The aim is a crystal among 8 crystals of space group Pmm2 whose formation energy is -1.925 eV/atom, within 0.020 eV/atom. The formation energy is obtained with PET-OMat-S+D3(BJ) in UPET for one candidate after another. The following values of mean nearest-neighbour distance come from earlier calculations on the candidates.

```
candidate	mean nearest-neighbour distance (Å)
ZnCd3Se2S2	2.48
CdHgTeSe	2.72
Cd4PTe2Br	2.63
Hg8Te7Se	2.80
Zr2BrN2Cl	2.32
Cd8Te7Se	2.78
ZnCd3S4	2.44
Zn8Te7Se	2.59
```

Earlier results for crystals of space group Pmm2 show that those with a larger mean nearest-neighbour distance mostly have a higher formation energy. This trend guided the choice of candidates. The search starts with Cd4PTe2Br, which gives -0.339 eV/atom. This is too high, so a crystal with a smaller mean nearest-neighbour distance is next: Zr2BrN2Cl, at 2.32 Å. It gives -1.924 eV/atom. This is the crystal that was looked for, and the search ends.